## Mean nearest-neighbour distance of Ag (fcc) as a function of thickness of a film with (001) faces

Question: at which thickness of a film with (001) faces does the mean nearest-neighbour distance of Ag (fcc) reach 2.8408 Å, within 0.0003 Å? Calculations with PBEsol in the unnamed code answer it. Only the following settings are available: 4.1, 6.2, 8.2 and 10.3 Å.

The first run is at 10.3 Å. It gives 2.8419 Å.

The first run used a setting at one end of the range. Its result was too high. Only settings on one side remain. The next run uses 8.2 Å and gives 2.8408 Å. The tolerance is met. The search stops here.